# Screening crystals of space group P-43m by volume per atom

Using PBEsol in GPAW 26.7.0, I calculated the volume per atom for one candidate at a time, to find which of 11 crystals of space group P-43m reaches 11.91 Å³ within 0.80 Å³. Below is the mean atomic mass of every candidate, which did not need to be calculated:

| candidate | mean atomic mass (u) |
|---|---|
| Zn4SeS3 | 55 |
| Mg4Cl5F3 | 28 |
| Be3HgS4 | 44 |
| ZnHg3S4 | 99 |
| Cu4SnN4 | 48 |
| Cs4BrN | 104 |
| ZnHg3Te4 | 147 |
| Ca4Cl5F3 | 33 |
| Si5C3 | 22 |
| ZnHg3Se4 | 123 |
| Tl4SnS4 | 118 |

For crystals of space group P-43m, earlier results indicate that the volume per atom is mostly larger where the mean atomic mass is higher. The choice of candidates followed this.

1. The search began with Be3HgS4, which gave 16.79 Å³.
2. That is too high, so I took a crystal with a lower mean atomic mass next: Ca4Cl5F3, with a mean atomic mass of 33 u. It gave 20.55 Å³.
3. The value for Ca4Cl5F3 departed from the target rather than approaching it. The mean atomic mass therefore cannot be all that matters, but the search continued. As the value was too high, I moved to Si5C3, whose mean atomic mass of 22 u is lower. It gave 12.53 Å³.

The search can stop here, as this crystal matches the target value, 11.91 Å³.